# Finding a crystal with a given Fermi velocity among crystals of two elements

The question was which of 15 crystals of two elements has a Fermi velocity of 11.139 ×10⁵ m/s, within 0.200 ×10⁵ m/s. The Fermi velocity was calculated with PBE in SIESTA 5.4.2, for one candidate at a time. From earlier calculations, the following values of volume per atom are available for the candidates:

| candidate | structure | volume per atom (Å³) |
|---|---|---|
| NiPd | NiAs type | 13.3 |
| TaAl | Cmmm | 16.8 |
| FePt3 | C2/m | 15.0 |
| TaC | WC type | 11.7 |
| ScAg2 | I4/mmm | 18.9 |
| TiAu | P4/nmm | 17.2 |
| HfSi | Cmmm | 17.8 |
| GaAs | NiAs type | 20.2 |
| TaW | Cmmm | 17.1 |
| TaNb | P4/mmm | 18.6 |
| GaBi | CsCl type | 26.5 |
| PtW | P4/mmm | 15.6 |
| VB | Cmcm | 9.1 |
| TiAg3 | Cu3Au type | 18.2 |
| NbRu3 | Cu3Au type | 14.8 |

In the search, use was made of earlier results for crystals of two elements, which show that a higher Fermi velocity is mostly found together with a larger volume per atom. The first calculation was done for NbRu3 and gave a Fermi velocity of 4.803 ×10⁵ m/s. Too low, so the search moved to a larger volume per atom, choosing GaBi at 26.5 Å³. It gave 11.239 ×10⁵ m/s. This crystal is therefore the one that was looked for, and the search was ended there.